Using PBEsol in GPAW, the density of states near the Fermi level is calculated for one candidate after another, in order to find which of 10 films that contain zirconium reaches 0.556 states/eV per atom within 0.030 states/eV per atom.

Earlier calculations provide the mean nearest-neighbour distance for every candidate, as shown below.

| candidate | crystal structure | film | mean nearest-neighbour distance (Å) |
|---|---|---|---|
| Zr3Ru2WSi3(010) | Amm2 | 17.7 Å | 2.5568 |
| Zr2Si(101) | I4/mcm | 8.2 Å | 2.7092 |
| ZrWTe8(110) | P422 | 9.1 Å | 2.7985 |
| Sc2ZrN3(110) | – | 10 Å, Zr at the surface | 2.1513 |
| ZrCu2P2(0001) | P-3m1 | 6.1 Å | 2.3028 |
| SrZrPI(11-20) | R3m | 6.1 Å | 2.7448 |
| ZrSi2(001) | Cmcm | 3.7 Å | 2.4870 |
| ZrTiCu(001) | – | 11 Å, Ti at the surface | 2.6895 |
| Mg2Zr9Cd(111) | – | 8 Å, Mg at the surface | 3.0306 |
| Zr2Hf2ZnAg(110) | – | 9 Å, Ag at the surface | 2.8360 |

Among films that contain zirconium, a larger mean nearest-neighbour distance has in earlier results mostly gone with a higher density of states near the Fermi level, and the search is guided accordingly.

The first crystal calculated is SrZrPI(11-20), with a result of 0.671 states/eV per atom.

As the value exceeds the target, the next candidate should have a smaller mean nearest-neighbour distance. This is ZrTiCu(001), at 2.6895 Å, which gives 1.024 states/eV per atom.

The value for ZrTiCu(001) departs from the target, contrary to expectation from the mean nearest-neighbour distance. Other factors evidently play a part. The search proceeds. To lower the result, the search moves to a smaller mean nearest-neighbour distance: ZrCu2P2(0001), with 2.3028 Å, gives 0.190 states/eV per atom.

The last two results, joined by a straight line, point to a mean nearest-neighbour distance of about 2.4725 Å. The nearest candidate left is ZrSi2(001) (2.4870 Å), which gives 0.544 states/eV per atom.

With 0.544 states/eV per atom, ZrSi2(001) meets the target of 0.556 states/eV per atom. In total, four runs were needed.